Question: which of 10 crystals that contain copper reaches a maximum zone-centre phonon frequency without LO shift of 416 cm⁻¹, within 10 cm⁻¹? Candidates are taken one by one and calculated with MACE-MPA-0 in MACE 0.3.16. The table below gives the known mean atomic mass of each candidate.

<table>
<tr><th>candidate</th><th>structure</th><th>mean atomic mass (u)</th></tr>
<tr><td>Al7CoCu4Ir4</td><td>Cmm2</td><td>79.43</td></tr>
<tr><td>InCuSeS</td><td>Pmm2</td><td>72.35</td></tr>
<tr><td>Li4CoCuO4</td><td>P2/m</td><td>21.42</td></tr>
<tr><td>NiCuAg4Ge2</td><td>Pmm2</td><td>87.37</td></tr>
<tr><td>AlCoCu2</td><td>P4mm</td><td>53.25</td></tr>
<tr><td>Al4CoCu2Ir</td><td>Cmm2</td><td>60.77</td></tr>
<tr><td>Co3NiCu2</td><td>Cm</td><td>60.43</td></tr>
<tr><td>Cu2AgSn</td><td>Pmm2</td><td>88.42</td></tr>
<tr><td>ZnCuO2</td><td>Pmmn</td><td>40.23</td></tr>
<tr><td>Sc3GaCu4O8</td><td>P-3m1</td><td>36.67</td></tr>
</table>

Among crystals that contain copper, a higher mean atomic mass has mostly gone with a lower maximum zone-centre phonon frequency without LO shift in earlier results. The search uses this to pick candidates.

We start with Co3NiCu2. Its maximum zone-centre phonon frequency without LO shift comes out as 271 cm⁻¹. Since the value lies below the target, we take ZnCuO2, whose mean atomic mass is lower at 40.23 u. Its result is 420 cm⁻¹. So this crystal meets the target 416 cm⁻¹, and no further candidates need to be checked.